# Screening crystals that contain zinc for a prescribed minimum direct gap

The aim is to find, among 14 crystals that contain zinc, a crystal whose minimum direct gap is 3.3 eV within 0.1 eV. Each candidate is calculated in turn with HSE06@PBE in GPAW. All crystal structures had previously been relaxed using r2SCAN. The mean atomic mass is available for all candidates and appears in the following table.

```
candidate,structure,mean atomic mass (u)
MgZnTe2,R3m,86.22
Zn2BeCdTe2Se2,Cmm2,83.17
ZnGeO3,R-3,37.20
Zn2SeS,Cm,60.45
Mg3Zn2Cd3Te8,Pm,97.61
ZnCd7Se8,P3m1,92.75
HfZn2SiO6,P2_1/c,43.33
Mg3Zn2CdS6,Pm,42.37
MgZr2ZnO6,Cm,36.81
ZnAg2O4,I4_1/a,49.30
ZnCdGe4O10,Amm2,39.27
ZnS,P3m1,48.72
ZnPbS2,P3m1,84.17
ZnSiO3,Cm,28.29
```

Earlier results are available for crystals that contain zinc. They show that the minimum direct gap mostly falls as the mean atomic mass rises, so a higher mean atomic mass points to a smaller minimum direct gap. This guides the selection.

Candidate 1 is Zn2BeCdTe2Se2. Its minimum direct gap is 2.0 eV. This result is too low, so the next candidate should have a lower mean atomic mass. It is Zn2SeS, with a mean atomic mass of 60.45 u, and gives 2.7 eV. A linear estimate from the last two results places the target near a mean atomic mass of 40.98 u. The closest remaining candidate is Mg3Zn2CdS6, at 42.37 u, which gives 3.2 eV. The target is met by Mg3Zn2CdS6, at 3.2 eV. In total, three runs were made.